## Screening crystals that contain lanthanum by formation energy

The search covers 10 crystals that contain lanthanum. The goal is a formation energy of −1.03 eV/atom within 0.09 eV/atom, calculated for each candidate in turn with revPBE in SIESTA. Earlier calculations give the volume per atom for every candidate. We collect these values in the following table.

| candidate | volume per atom (Å³) |
|---|---|
| LaPb3 (Cu3Au type) | 32.435 |
| LaCuSbCl (R3m) | 39.791 |
| LaBi (CsCl type) | 34.654 |
| LaCuAsCl (R3m) | 35.552 |
| CaLa2CrO6 (R-3) | 13.726 |
| LaYTi2O6 (Fm-3m) | 12.305 |
| LaPd2As2 (I4/mmm) | 20.636 |
| LaAgO3 (cubic perovskite) | 14.200 |
| LaTi2TaO8 (I-4m2) | 13.585 |
| LaScO3 (cubic perovskite) | 13.768 |

For crystals that contain lanthanum, previous calculations show that volume per atom and formation energy mostly rise together. A larger volume per atom thus points to a higher formation energy, and we choose accordingly.

You start with LaPd2As2, which gives −0.87 eV/atom. That is too high, so the next candidate has a smaller volume per atom: LaScO3, with 13.768 Å³. It gives −3.30 eV/atom. The value is too low. Next is LaAgO3, whose volume per atom of 14.200 Å³ is larger, and the result is −1.39 eV/atom. After three runs, the search stops. The results and the search rule put the volume per atom of the wanted crystal between 14.200 Å³ and 20.636 Å³. No untried candidate falls in this window, so the search returns no crystal. Of all results, LaPd2As2 comes closest, with −0.87 eV/atom.